For La (P6_3/mmc), which pressure brings the lattice parameter c to 11.7680 Å, within 0.0100 Å? We calculate it with PBEsol, using VASP 6.6.1. The available runs are at 0, 0.5, 1 and 1.5 GPa only.

The first calculation is at 1 GPa, and it gives 11.6302 Å. We are too low at the moment. We know that pressure usually shortens the lattice parameters. That points to 0.5 GPa, which gives 11.6968 Å. A straight line through the last two runs reaches the target at about -0.03 GPa. The nearest available setting is 0 GPa, and it gives 11.7674 Å. This is close enough to 11.7680 Å, within the tolerance. The search ends after three runs.